The volume per atom of HfTi4V2N7 (R3m) is to be brought to 9.20 Å³, within 0.01 Å³, by choosing the biaxial strain in the (0001) plane. Calculations use PBEsol in VASP 6.6.1. Only the settings -2.25, -1.5, -0.75 and 0 % are available for calculation.

The first run, at 0 %, gives 9.36 Å³. The last result was too high. The relevant physical fact is that stretching a crystal usually gives it more volume. Accordingly, -1.5 % was chosen next. This run gave 9.19 Å³.

The target is met within the tolerance. The search ends with this run. Interpolating between the runs, the exact target of 9.20 Å³ lies at about -1.412 %.